Among 10 crystals of the CsCl type, one with a volume per atom within 1.0 Å³ of 50.6 Å³ is sought. Calculations with revPBE+D4 in the unnamed code are run for one candidate at a time. Below, each candidate is shown with its mean atomic mass, which is available in advance.

```
candidate	mean atomic mass (u)
NaCl	29
LiO	11
CsI	130
OsSi	109
AlNi	43
InPd	111
TiCo	53
PbTe	167
AlRu	64
TlBr	142
```

The choice of candidates follows a pattern seen in earlier results for crystals of the CsCl type: a higher mean atomic mass mostly comes with a larger volume per atom.

For NaCl, the first candidate, the result is 21.6 Å³.

Since the value is below the target, a candidate with a higher mean atomic mass is chosen: CsI, at 130 u. Its result is 51.0 Å³.

With this result, the search has found its crystal.